Finding the pressure that gives ZnNiSn2 (P-3m1) a target volume per atom

At which pressure does the volume per atom of ZnNiSn2 (P-3m1) reach 18.667 Å³, within 0.060 Å³? We answer this with a series of PBEsol calculations in VASP 6.6.1. Only the settings 0, 2.5, 5 and 7.5 GPa were available for the calculations, and any answer must be drawn from them.

At 5 GPa, the initial run gives 17.774 Å³. The value so far was too low. Because pressure lowers the volume per atom, the next run used 0 GPa, which gave 18.687 Å³. This meets the target of 18.667 Å³ within the tolerance, and the search stops. Interpolated between the calculated settings, the point giving exactly 18.667 Å³ lies at about 0.11 GPa.